The question for SiO2 (rutile) is at which thickness of a film with (100) faces its electron affinity reaches 4.24 eV, within 0.01 eV. We answer it with PBE calculations in GPAW 26.7.0. Runs exist for 6.4, 8.5, 10.6 and 12.7 Å and for no other settings, so the question has to be answered on this grid.

We start at 10.6 Å and obtain 4.10 eV. This value lies below the target. One run alone does not tell us in which direction to go, so we try 12.7 Å next and obtain 4.07 eV. That step went in the wrong direction. A run on the other side, at 8.5 Å, yields 4.15 eV. The direction is right, but the target has not been reached. The next run, at 6.4 Å, yields 4.24 eV. The value of 4.24 eV at 6.4 Å lies within the tolerance, so the search is complete after four runs.